Biaxial strain in the (001) plane as a route to a target density in Si6GeC (Pm)

Which biaxial strain in the (001) plane gives Si6GeC (Pm) a density of 3.059 g/cm³, within 0.009 g/cm³, is determined here by calculations with PBE in CP2K. Runs could be performed at -4.5, -3, -1.5 and 0 % and at no other settings.

At 0 %, the first run yields 2.932 g/cm³. Here the value was too low, and stretching a crystal usually lowers its density. The next setting chosen on that basis was -1.5 %, giving 2.998 g/cm³. A straight line through the last two runs reaches the target at about -2.9 %. The nearest available setting is -3 %, which gives 3.059 g/cm³. Since this is within the tolerance of the target value, the search was complete after three runs.